Exercise: at which thickness of a film with (11-20) faces does the band gap of KBrO3 (R3m) reach 4.13 eV, within 0.03 eV? We answer this with calculations using PBEsol in VASP 6.6.1. Calculations are available only at 5.9, 8.9, 11.8 and 14.8 Å.

The first setting is 11.8 Å. The value there is 4.00 eV. The value is below the target. We do not yet know the direction. A second run at 14.8 Å gives 3.87 eV. Wrong direction. Next is 5.9 Å, on the other side, which gives 4.50 eV. The results at 5.9 Å and 11.8 Å lie on either side of the target. We try 8.9 Å, which lies between them. The result is 4.14 eV. This is within the tolerance, so the search ends.